**Finding the crystal among films that contain nitrogen with the wanted ionisation energy**

The aim here is to find, among 13 films that contain nitrogen, one with an ionisation energy of 5.897 eV to within 0.100 eV. Each candidate gets its own r2SCAN calculation in VASP 6.6.1, one after the other. All geometries come from an earlier relaxation with PBE.

For each candidate, the band gap is known from calculations done before. The values are:

| candidate | crystal structure | film | band gap (eV) |
|---|---|---|---|
| Sc3AlN4(11-20) | R-3m | 4.7 Å | 0.270 |
| Al2B5N7(110) | – | 9 Å, Al at the surface | 0.490 |
| AlN(110) | zinc blende | 9.3 Å | 3.050 |
| In3SbAsN(11-20) | P3m1 | 8.3 Å | 0.392 |
| B2PN(11-20) | R3m | 8.7 Å | 0.560 |
| Ga3As2N(100) | Imm2 | 3.8 Å | 2.197 |
| Sc2InN3(10-10) | P-3m1 | 11.3 Å | 0.452 |
| Si2CN4(100) | Aea2 | 13.8 Å | 4.227 |
| ScN(110) | rock salt | 11.2 Å | 0.225 |
| ScAlN2(11-20) | – | 9 Å, Al at the surface | 1.365 |
| Si3N4(0001) | P6_3/m | 4.4 Å | 1.574 |
| GaN(110) | zinc blende | 8.0 Å | 1.745 |
| YSc5N6(100) | C2/m | 20.6 Å | 0.241 |

We lean on earlier results for films that contain nitrogen, in which a larger band gap mostly goes together with a higher ionisation energy.

The first candidate is Sc3AlN4(11-20), and it gives 3.497 eV. That is too low, so we moved to a crystal with a larger band gap: AlN(110), at 3.050 eV. It gives 5.902 eV. This crystal meets the target of 5.897 eV, which completes the search.